Using UPET with PET-MAD-S 1.6, runs at several settings were made to find the pressure at which the lattice parameter c of Sr2ZrTiO6 (P4/mmm) is 4.0350 Å, within 0.0020 Å. Only the settings 0, 2, 4 and 6 GPa were available for the runs.

I started with a run at 0 GPa, which gives 4.0518 Å.

Physics gives a clear hint here: pressure usually shortens the lattice parameters. With the value too high, the next setting to try was 4 GPa, and it produced 4.0215 Å.

A straight line through the last two runs reaches the target at about 2.2 GPa, so the next run was made at the nearest available setting, 2 GPa, which gives 4.0362 Å.

As this falls within the allowed deviation from 4.0350 Å, the search stopped here, having taken three runs in total.